The question here is at which biaxial strain in the (001) plane the volume per atom of Cs2BrCl (P4/mmm) reaches 34.74 Å³, within 0.10 Å³. We answer it with PBEsol+D3(BJ) calculations in GPAW. Only the following settings are available for runs: -3, -1.5, 0 and +1.5 %.

Running at 0 % first, we obtain 33.95 Å³. The result so far is too low. Since stretching a crystal usually gives it more volume, the next run moves to +1.5 %, which gives 34.67 Å³. This is within the tolerance of the target, so the search stops here.